Searching crystals that contain iron for a target maximum zone-centre phonon frequency without LO shift

Which of 12 crystals that contain iron has a maximum zone-centre phonon frequency without LO shift of 746 cm⁻¹, within 20 cm⁻¹? We calculate the maximum zone-centre phonon frequency without LO shift one candidate at a time with PET-OMat-S in UPET. For each candidate, the mean nearest-neighbour distance from earlier calculations is as follows.

| candidate | mean nearest-neighbour distance (Å) |
|---|---|
| Fe4Ni3 (R-3m) | 2.501 |
| MnFe2CoPt2 (P2/m) | 2.534 |
| MnFeCo2 (Cmm2) | 2.442 |
| CrFe2Ni (P4mm) | 2.444 |
| Fe3SiSn (R3m) | 2.476 |
| TaV4FeO12 (Cmmm) | 1.938 |
| AlFe (CsCl type) | 2.490 |
| Fe2Ni3Pd2Ru (Pmm2) | 2.527 |
| MnFe2CoNi8 (Pmm2) | 2.476 |
| Ba2TaFeO6 (Fm-3m) | 2.199 |
| MnFe2Ni5Pd4 (Pmm2) | 2.590 |
| AlFeCu3Pd3 (P-4m2) | 2.636 |

In earlier results for crystals that contain iron, the ones whose mean nearest-neighbour distance is larger mostly have a maximum zone-centre phonon frequency without LO shift that is lower, so the mean nearest-neighbour distance is a useful guide here. We start with TaV4FeO12, which gives a maximum zone-centre phonon frequency without LO shift of 824 cm⁻¹. Being too high, this points towards a larger mean nearest-neighbour distance. The candidate Ba2TaFeO6, with a mean nearest-neighbour distance of 2.199 Å, gives 732 cm⁻¹. With that, the crystal we were after is found, after two runs.